### Determination of the strain along [010] under uniaxial stress at which Si5GeN8 (Pm) attains a specified volume per atom

At what strain along [010] under uniaxial stress does the volume per atom of Si5GeN8 (Pm) reach 10.843 Å³, within 0.010 Å³? Calculations with PET-OMAD-S in UPET 0.3.1 are used to answer this. The available runs are limited to the settings -1, 0, +1 and +2 %.

A first run at 0 % gives 10.785 Å³. Given that stretching a crystal usually gives it more volume, a value that is too low points towards +1 %. The run at that setting gives 10.848 Å³. That result lies within the tolerance, and the search is complete. The runs, interpolated, put exactly 10.843 Å³ at a setting of about +0.92 %.